Target: a minimum direct gap of 2.375 eV (tolerance 0.010 eV) for AlGaIn2O6 (Cm), adjusted through the biaxial strain in the (100) plane. Method: PBE+D3(BJ), GPAW. The structures used in these calculations had previously been relaxed with PBEsol. The computed settings are restricted to -4.5, -3, -1.5 and 0 %.

A first run was made at -1.5 %. It gives 2.339 eV. The result lies below the target. A second run at 0 %, needed to establish the direction, gives 2.259 eV. Moving in the opposite direction, to -3 %, gives 2.396 eV. Neither -3 % nor -1.5 %, which are neighbouring settings, gives a result within the tolerance of the target, although the target of 2.375 eV lies between their results. The closer of the two is -3 %, at 2.396 eV. The target would be reached at about -2.4 % on a straight line between them.